Finding the share of Ge replaced by Si that gives MgGeN2 (Pna2_1) a wanted lattice parameter b

Here we search for the share of Ge replaced by Si that gives MgGeN2 (Pna2_1) a lattice parameter b of 6.629 Å, within 0.008 Å, using PBE in GPAW. Only the settings 0, 25, 50, 75 and 100 % are available for runs.

The search begins at 0 %, which gives 6.674 Å. The first result, taken at an end of the range, was too high. That leaves settings on one side only, so we go on with 25 %, which yields 6.634 Å. This is within the tolerance, so the search stops here.